## Tuning the maximum zone-centre phonon frequency without LO shift of HfBrN (single layer) through the biaxial strain in its plane

The goal is to find the biaxial strain in its plane at which the maximum zone-centre phonon frequency without LO shift of HfBrN (single layer) comes to 606.42 cm⁻¹, give or take 4.00 cm⁻¹. The tool for this is PBEsol, run in GPAW. Runs were possible at a fixed set of values, namely 0, +1, +2 and +3 %.

At 0 %, the first calculation yields 681.76 cm⁻¹. The first run sat at one end of the range of settings, and its result came out too high. That leaves settings on one side only. The next run, at +2 %, gives 632.18 cm⁻¹.

A linear estimate from the last two runs puts the target near +3.0 %. We run at +3 %, the nearest setting. The result is 606.73 cm⁻¹. That counts as a match for 606.42 cm⁻¹. The search stops after three runs.